We have 15 crystals that contain oxygen to choose from. We want one with a density of 8.6 g/cm³, give or take 0.2 g/cm³. Each candidate is calculated in turn with r2SCAN in VASP.

For each candidate we already know the mean atomic mass. The table lists it.

| candidate | structure | mean atomic mass (u) |
|---|---|---|
| BaTaO3 | P6_3/mmc | 73.3 |
| Mg4ZnHgO6 | P-3m1 | 38.3 |
| TaO | Pm-3m | 98.5 |
| CrAuO2 | R-3m | 70.2 |
| TiPbBi2O6 | Pmm2 | 76.9 |
| Ca2MgWO6 | P2_1/c | 38.4 |
| Pb2SbPO6 | Fm-3m | 66.3 |
| Y3AlO6 | R-3 | 39.0 |
| ZrSiO4 | P4/nbm | 30.6 |
| MgZn5Cd2O8 | Pm | 44.0 |
| KLaO2 | P6_3/mmc | 52.5 |
| SrZrO3 | R-3c | 45.4 |
| ZrGe2O6 | C222 | 36.9 |
| ZrSiO4 | Cmmm | 30.6 |
| Y2Si2O7 | C2/m | 31.5 |

Earlier results for crystals that contain oxygen show that those with a higher mean atomic mass mostly have a higher density. We use this to guide the choice. Our first calculation is for SrZrO3. It gives 5.4 g/cm³. We are below the target. So we look for a higher mean atomic mass. CrAuO2, at 70.2 u, gives 9.7 g/cm³. A straight line through the last two results puts the target at a mean atomic mass of about 63.9 u. Of the crystals left, Pb2SbPO6 comes nearest, at 66.3 u. It gives 8.8 g/cm³. The search is over after three runs: this crystal is the one we were looking for.